## Screening crystals of space group P4/mbm for a chosen volume per atom

In this example we search 8 crystals of space group P4/mbm for a volume per atom of 21.82 Å³, allowing 0.50 Å³, and we calculate the volume per atom of one candidate at a time with PBEsol in VASP. We already know the mean atomic mass of all the candidates, and it is given in the following table.

```
candidate  mean atomic mass (u)
LaB2C2                       37
ScB2C2                       18
Sr2TaGaO6                    52
NaScI2N2                     58
MnMo2B2                      54
TiTa2Si2                     93
YB2C2                        27
La2MgNi2                     84
```

Among crystals of space group P4/mbm, a higher mean atomic mass has mostly gone together with a larger volume per atom in earlier results. We use this trend to decide which candidate to try next.

Beginning with YB2C2, we find a volume per atom of 9.97 Å³.

Since the value is too low, the search turns to a higher mean atomic mass, choosing La2MgNi2 (84 u). It gives 21.67 Å³.

Since this is within the tolerance of the target, this crystal is the one we were looking for.